**Finding a chosen mean nearest-neighbour distance among crystals of three elements**

Which of 9 crystals of three elements has a mean nearest-neighbour distance of 3.2053 Å, within 0.0300 Å? The mean nearest-neighbour distance is calculated for one candidate at a time. The calculations use MACE-MPA-0 in MACE.

The mean atomic mass is already available for all candidates. The table gives it.

| candidate | structure | mean atomic mass (u) |
|---|---|---|
| SiGe3O8 | P-4m2 | 31.2 |
| Al4Ni3Pt | P4/mmm | 59.9 |
| In4NiCu | I422 | 96.9 |
| La2I3Br3 | P-6 | 112.3 |
| Ni2PdSn4 | P1 | 99.8 |
| Al6CoPt | P-6m2 | 52.0 |
| Ca2Zn3O5 | Immm | 35.6 |
| HfGe2Sn | R3m | 110.6 |
| MgCd3S4 | P3m1 | 61.2 |

Earlier results for crystals of three elements show a trend. Those with a higher mean atomic mass mostly have a larger mean nearest-neighbour distance. This guides the choice. First comes MgCd3S4. Its result is 2.5330 Å. Too low. The next candidate needs a higher mean atomic mass. That is La2I3Br3, at 112.3 u. Its result is 3.1916 Å. The value lies within the tolerance. The crystal we wanted has been found.